Here, PET-OMat-S calculations in UPET 0.3.1 locate the biaxial strain in the (0001) plane that gives Co7Rh3 (P3m1) a density of 10.32 g/cm³ to within 0.03 g/cm³. Runs are possible at -2, -1, 0, +1 and +2 % only.

Starting at 0 %, the calculation gives 10.01 g/cm³. The value so far is too low. Since stretching a crystal usually lowers its density, the search moves to −2 %, which gives 10.32 g/cm³. The value falls within the tolerance of the target, which ends the search.